We want to find the share of Ni replaced by Pt at which Ni4W (I4/m) has a density of 18.826 g/cm³, within 0.400 g/cm³. The runs are done with PET-OMat-S in UPET. Keep in mind that calculations are available only at 0, 25, 50, 75 and 100 %, so the answer has to be one of these settings.

The calculation at 0 % comes out at 11.916 g/cm³.

A value that is too low at an extreme setting leaves only one direction open. Accordingly, 25 % was examined next, and it gave 14.507 g/cm³.

Fitting a straight line to the last two results suggests 67 %. Rounding to the nearest available setting, we run 75 % and get 18.753 g/cm³.

The result lies within the tolerance, and we are done.